We want to find the pressure at which BaSrSeO (P4/mmm) has a mean nearest-neighbour distance of 2.9013 Å, allowing 0.0040 Å either way. Each run is a calculation with PBE in ABINIT. Runs are available at 0, 2, 4 and 6 GPa and at no other settings.

Starting at 0 GPa, the calculation returns 2.9625 Å.

A value that is too high can be corrected with some basic physics: pressure usually brings the atoms closer together. So we move to 4 GPa. This gives 2.8997 Å. At 4 GPa we get 2.8997 Å, which meets the target. The search needed two runs.